So here's the problem: of 14 crystals of 5 elements, which one has a volume per atom of 11.487 Å³, to within 0.200 Å³? We'll compute the volume per atom one candidate at a time, with PBE+U in SIESTA 5.4.2. What we already know for every candidate is the mean atomic mass, listed here.

| candidate | mean atomic mass (u) |
|---|---|
| BaSrZrTiO6 (F-43m) | 46.0 |
| Ca2ZnCoSi4O12 (C2) | 25.4 |
| BaSrZrTiO6 (Pmmm) | 46.0 |
| CuPb2H4Cl2O4 (P4mm) | 47.5 |
| HfTiSiSnO8 (I-4m2) | 41.8 |
| NaLi3VInO6 (P1) | 25.5 |
| BaSrMnSnO6 (P3m1) | 49.5 |
| BaSrVSnO6 (P3m1) | 49.1 |
| Na3LiVInO6 (P1) | 28.1 |
| Na2Li2VInO6 (Cm) | 26.8 |
| CuPb2H4Br2O4 (P4mm) | 54.3 |
| Ba3ZrTiSnO9 (Amm2) | 54.3 |
| CsRbMnHgF6 (P4_2/mmc) | 58.8 |
| ZrHfTiPb3O9 (P3m1) | 72.2 |

We can lean on what is known for crystals of 5 elements. There, those with a higher mean atomic mass have mostly shown a larger volume per atom, and this guides the choice.

1. The first candidate is CuPb2H4Br2O4, which gives 16.293 Å³.
2. The value is above the target, so we move to Ca2ZnCoSi4O12, with its lower mean atomic mass of 25.4 u. It gives 11.412 Å³.

This result falls within the tolerance, which makes this crystal the one being looked for.